### Selection among crystals of three elements of a crystal with a prescribed minimum direct gap

One of 11 crystals of three elements with a minimum direct gap of 1.22 eV, within a tolerance of 0.20 eV, is sought. The candidates are calculated in turn with PBEsol, using SIESTA. The structures used here had previously been relaxed with r2SCAN.

Values of the mean atomic mass, known beforehand for every candidate, are collected in the following table.

| candidate | mean atomic mass (u) |
|---|---|
| Sr2TiO4 (I4/mmm) | 41 |
| Ca3SiSe (Imma) | 45 |
| TaNbO5 (Cmmm) | 51 |
| CaLa2Se4 (I-42d) | 91 |
| AgPO3 (Fd-3m) | 37 |
| Al3B5N8 (P3m1) | 15 |
| HfSnO4 (Cmmm) | 60 |
| AlBO3 (R-3c) | 17 |
| K2CO3 (P6_3/mmc) | 23 |
| Na3PO4 (Pnma) | 20 |
| GaIn3P4 (Cm) | 67 |

Earlier results for crystals of three elements show that those with a higher mean atomic mass mostly have a smaller minimum direct gap. This is used to guide the choice of candidates.

The first candidate is Sr2TiO4, for which a minimum direct gap of 2.13 eV is obtained. Since the value exceeds the target, a candidate with a higher mean atomic mass is chosen, namely TaNbO5 (51 u). The calculation yields 1.13 eV. This crystal is therefore the one that was sought, and the search ends.